At what biaxial strain in the (0001) plane does the band gap of MgSiO3 (R3c) reach 4.842 eV, to within 0.040 eV? We answer this with calculations using WC in GPAW 26.7.0. We start from structures that had already been relaxed with PBE. In this exercise the calculations can be carried out only at the settings -2.4, -1.2, 0, +1.2 and +2.4 %, so the answer must be chosen from among these values.

A first calculation at 0 % yields 5.048 eV. We are above the target and do not yet know the direction to move in, so we calculate at +1.2 % as well and get 4.819 eV. Since this is close enough to the target of 4.842 eV, no further runs are needed. To hit 4.842 eV exactly, interpolation between the runs suggests a setting of about +1.08 %.